Finding the biaxial strain in the (11-20) plane that gives SiC (wurtzite) the wanted bulk modulus

We look for the biaxial strain in the (11-20) plane at which SiC (wurtzite) has a bulk modulus of 218.87 GPa, within 2.00 GPa, and run PBEsol calculations in Quantum ESPRESSO to find it. The workflow accepts only -1.6, -0.8, 0, +0.8 and +1.6 % as settings, so the answer has to come from this list.

At -0.8 %, the first calculation yields 234.44 GPa.

This is too high, and one run does not show which way to go, so we try +0.8 % next. It gives 211.42 GPa.

From the last two runs, a linear estimate gives about +0.28 %. The nearest setting we can use is 0 %, and it gives 222.90 GPa.

The search ends without a match. The neighbouring settings 0 % and +0.8 % bracket 218.87 GPa, yet both results miss the tolerance. 0 % comes closest at 222.90 GPa, and linear interpolation between the two puts the target at about +0.28 %.

Here are all of these runs in one table, in the order we ran them.

```
strain (%)  bulk modulus (GPa)
-0.8                    234.44
0.8                     211.42
0                       222.90
```